### A search over the strain along [110] under uniaxial stress for a target volume per atom of Ba2MnReSb4 (I-4m2)

Calculations with SevenNet-0 in SevenNet are used to find a strain along [110] under uniaxial stress for Ba2MnReSb4 (I-4m2). At that setting, the volume per atom should equal 30.110 Å³ within 0.010 Å³. Runs are possible at -0.75, 0, +0.75 and +1.5 %, and at no other setting.

The first run, at 0 %, gives 30.044 Å³. The current value is too low. We recall that stretching a crystal usually gives it more volume. This points to +0.75 % as the next setting, and the calculation gives 30.115 Å³. This lies within the tolerance of the target, so the search ends.